**Search for a given band gap among crystals that contain zinc**

The search looked for a band gap of 1.072 eV, within 0.100 eV, among 13 crystals that contain zinc. Each candidate was calculated in turn in SIESTA 5.4.2 at the revPBE level. The geometries used here came from an earlier relaxation with PBE.

The mean atomic mass was already known for each candidate and is listed below.

| candidate | structure | mean atomic mass (u) |
|---|---|---|
| YNbZnCo | Amm2 | 76.53 |
| SrLaTaZnO6 | F-43m | 56.89 |
| ZnPbSeS | R3m | 95.90 |
| ZnSiSbP | Pmm2 | 61.55 |
| MgZnGe2O6 | R3 | 33.09 |
| Zn2Al3InO8 | Cm | 32.47 |
| ZnPbSbP | Pmm2 | 106.33 |
| ZnCu4 | I4/m | 63.91 |
| Zn2Ga2O5 | P6_3/mmc | 38.91 |
| Ta2Zn2O7 | Fd-3m | 54.97 |
| ZnSiO3 | C2/m | 28.29 |
| ZnW6SiSe6 | P-6 | 119.31 |
| MgZn5Se3S3 | P3m1 | 57.02 |

The choice of candidates followed earlier results for crystals that contain zinc, in which a higher mean atomic mass mostly came with a smaller band gap. The calculation for ZnPbSbP, the starting candidate, gave 0.000 eV. The value lay below the target, so ZnPbSeS, with a lower mean atomic mass (95.90 u), followed. It gave 1.090 eV. The crystal therefore met the requirement, and the search stopped here.